**Screening crystals that contain carbon for a target density**

Target: a density of 4.56 g/cm³, within 0.40 g/cm³, among 12 crystals that contain carbon. Each candidate is calculated in turn with MACE-MPA-0 in MACE 0.3.16.

Each candidate's mean atomic mass is already available, as listed below.

| candidate | mean atomic mass (u) |
|---|---|
| Hf4CN3 (Pmmm) | 96.00 |
| Si3GePb2C6 (P31m) | 53.61 |
| NbCrCN (P3m1) | 42.73 |
| Ta2NbC3 (Immm) | 81.81 |
| Ta3Nb3C2N4 (P-3m1) | 75.13 |
| MoSi3C4 (Cm) | 28.53 |
| CO2 (Cc) | 14.67 |
| NiGeC (half-Heusler) | 47.78 |
| Si4GeSnC2 (Pm) | 40.96 |
| Ta2NbVC3 (R3m) | 77.40 |
| TiPb2C3 (P3m1) | 83.05 |
| Al2CS (I-42d) | 24.51 |

The choice is guided by earlier results for crystals that contain carbon: where the mean atomic mass is higher, the density is mostly higher as well.

1. First, NiGeC is calculated: 6.83 g/cm³.
2. Since the value exceeds the target, MoSi3C4 follows, with a lower mean atomic mass (28.53 u) and a result of 4.29 g/cm³.

The target of 4.56 g/cm³ is met by MoSi3C4, at 4.29 g/cm³, after two runs.